This search runs through 12 crystals of space group I-42d one at a time, calculating the volume per atom with MS-B86bl in VASP 6.6.1, until one gives 19.0 Å³ within 0.2 Å³.

Candidates, with their mean atomic mass as already known:

\begin{tabular}{lr}
\hline
candidate & mean atomic mass (u) \\
\hline
MgSiAs2 & 50.6 \\
MgGeP2 & 39.7 \\
SiPbAs2 & 96.3 \\
GePbP2 & 85.4 \\
LiAlSe2 & 48.0 \\
LiAlS2 & 24.5 \\
CaSiAs2 & 54.5 \\
LiAlO2 & 16.5 \\
ZnSiAs2 & 60.8 \\
ZnSiP2 & 38.9 \\
LiAlTe2 & 72.3 \\
SiSnAs2 & 74.2 \\
\hline
\end{tabular}

Previous results on crystals of space group I-42d indicate that the volume per atom is mostly larger when the mean atomic mass is higher. This trend directs the search.

The search starts with LiAlTe2, which gives 31.1 Å³. The result exceeds the target. Next comes LiAlO2, whose mean atomic mass is lower at 16.5 u. Result: 10.4 Å³. By a linear estimate, the target corresponds to a mean atomic mass of about 39.7 u. Among the remaining crystals, MgGeP2 at 39.7 u is closest. It gives 22.4 Å³. A straight line through the last two results puts the target at a mean atomic mass of about 33.1 u. Of the remaining candidates, ZnSiP2 comes nearest (38.9 u) and gives 19.1 Å³. The crystal meets the criterion, so no further candidate is needed. Total: four runs.